### Finding the biaxial strain in the (010) plane at which Al8AsP7 (Cm) reaches a target density

To find the biaxial strain in the (010) plane at which the density of Al8AsP7 (Cm) is 2.43 g/cm³, within 0.01 g/cm³, I ran a series of calculations with PBEsol in VASP 6.6.1. Runs are possible only at -1, 0, +1 and +2 %, so that is the set of settings to choose from.

At -1 %, the first calculation came out at 2.50 g/cm³.

Since the value was too high and stretching a crystal usually lowers its density, the sensible next step was +1 %. It gave 2.43 g/cm³.

Since this lies within the tolerance, the search was complete after two runs.